### SrAl4 (I4/mmm): thickness of a film with (100) faces for a specified density of states near the Fermi level

This search finds the thickness of a film with (100) faces for which SrAl4 (I4/mmm) reaches a density of states near the Fermi level of 0.52 states/eV per atom, with a tolerance of 0.01 states/eV per atom. Runs use r2SCAN+D4 in VASP. Before the calculations, each structure was relaxed with r2SCAN. Runs are possible only at 6.6, 8.8, 11 and 13.2 Å.

The search begins at 11 Å, with a result of 0.33 states/eV per atom. The value is below target. To find the direction, the next run is at 6.6 Å: 0.52 states/eV per atom. This is close enough to 0.52 states/eV per atom. The search is complete.